Find which of 11 films with (001) faces has an ionisation energy within 0.09 eV of 6.96 eV. Each candidate is calculated in turn, using PBE in VASP. The following table lists the mean nearest-neighbour distance for each candidate, taken from earlier calculations.

| candidate | crystal structure | film | mean nearest-neighbour distance (Å) |
|---|---|---|---|
| TeO2(001) | P2_12_12_1 | 8.8 Å | 1.882 |
| TiO2(001) | P2_1/c | 5.0 Å | 1.822 |
| RbBr(001) | – | 10 Å, Rb at the surface | 3.421 |
| ScAlO3(001) | C2/m | 6.4 Å | 1.934 |
| SiGeO4(001) | P2_1/c | 7.1 Å | 1.709 |
| ZrO2(001) | P4_2/mnm | 8.2 Å | 2.020 |
| Ga2Ge2O7(001) | C2/c | 9.3 Å | 1.778 |
| Al2O3(001) | C2/m | 11.0 Å | 1.778 |
| KF(001) | – | 8 Å, K at the surface | 2.696 |
| SiO2(001) | P4_2/mnm | 4.0 Å | 1.667 |
| MoSBr(001) | F-43m | 5.0 Å | 2.462 |

For films with (001) faces, earlier results show the ionisation energy is mostly lower where the mean nearest-neighbour distance is larger. That points the way.

1. The first candidate is KF(001). Its ionisation energy comes out at 5.97 eV.
2. Too low, so ZrO2(001) is tried next, with its smaller mean nearest-neighbour distance of 2.020 Å. Result: 5.18 eV.
3. Contrary to the rule of thumb, ZrO2(001) took the result further from the target. The mean nearest-neighbour distance alone does not decide the matter, and we go on. Since the value falls short of the target, we choose a smaller mean nearest-neighbour distance: SiO2(001) (1.667 Å), which gives 7.01 eV.

This crystal therefore meets the requirement, which ends the search.